Selecting from crystals of three elements by maximum zone-centre phonon frequency without LO shift

The maximum zone-centre phonon frequency without LO shift should be 145.4 cm⁻¹, within 30.0 cm⁻¹. Candidates: 12 crystals of three elements, calculated in turn with PET-OMAD-S in UPET 0.3.1.

The candidates and their mean nearest-neighbour distances, as found in earlier calculations, are as follows.

```
candidate         mean nearest-neighbour distance (Å)
ScAl6Cu6 (Immm)                                  2.54
SiPbC2 (P-4m2)                                   2.01
Mg3PbS4 (R3m)                                    2.49
Ga2GeS4 (I-4m2)                                  2.36
YAsO4 (I4_1/amd)                                 1.82
NaAu4Sb2 (R-3m)                                  2.82
MoTeO6 (P4mm)                                    1.86
ZrTa3Si4 (Pmm2)                                  2.64
Au2MoO4 (spinel)                                 1.98
In2CdTe4 (I-4)                                   2.81
TaSi7C8 (P3m1)                                   1.90
Zr3CN (R3m)                                      2.26
```

Among crystals of three elements, a larger mean nearest-neighbour distance has mostly gone with a lower maximum zone-centre phonon frequency without LO shift in earlier results. The search uses this to pick candidates. The search starts at SiPbC2, which gives a maximum zone-centre phonon frequency without LO shift of 678.4 cm⁻¹. To bring the value down, ZrTa3Si4 is chosen for its larger mean nearest-neighbour distance (2.64 Å). Result: 416.6 cm⁻¹. The result is too high. Moving to a larger mean nearest-neighbour distance, NaAu4Sb2 at 2.82 Å gives 147.1 cm⁻¹. The result is close enough to 145.4 cm⁻¹, and the search ends with this crystal.